Biaxial strain in the (001) plane needed to reach a target density in HfPtS4 (P2/m)

We look for the biaxial strain in the (001) plane at which the density of HfPtS4 (P2/m) equals 6.86 g/cm³, allowing a tolerance of 0.01 g/cm³. The answer comes from calculations with MACE-MPA-0+D3(BJ) in MACE. For this question, results exist at -0.8, 0, +0.8 and +1.6 % only.

The first run, at 0 %, gives 6.97 g/cm³.

Because stretching a crystal usually lowers its density, a result that is too high tells us which side to search on. The next run uses +0.8 % and gives 6.89 g/cm³.

Since the last step helped but fell short, we move further, to +1.6 %, where the value is 6.82 g/cm³.

No available setting meets the target. Of the neighbouring settings +0.8 % and +1.6 %, whose results bracket 6.86 g/cm³, neither is close enough, and +0.8 % comes nearest with 6.89 g/cm³. Linear interpolation between them puts the target at about +1.14 %.